The task was to find the pressure that brought the volume per atom of HfWS5 (I4mm) to 33.29 Å³, within 0.20 Å³. Each run was a PBE calculation done in Quantum ESPRESSO. We could only run calculations at 0, 1, 2 and 3 GPa, so we limited the search to these settings.

We began with a run at 0 GPa, which gave 35.04 Å³. At this point the value was too high. We knew that pressure lowers the volume per atom, so we chose 1 GPa as the next setting, on the side that this pointed to. It gave 34.34 Å³. The value moved toward the target but did not reach it. We went further to 2 GPa, which gave 33.64 Å³. The direction was right and the step too small. A run further on, at 3 GPa, gave 32.85 Å³. No available setting gave a value within the tolerance. The target of 33.29 Å³ was between the results for 2 GPa and 3 GPa, and since these two were neighbours, there was nothing left to test between them. We recorded 2 GPa as the closest, with 33.64 Å³, and noted that a straight line between the two results crossed the target at about 2.4 GPa.

The runs described so far are gathered in the following table, in the order in which they were done.

```
pressure (GPa)  volume per atom (Å³)
0                              35.04
1                              34.34
2                              33.64
3                              32.85
```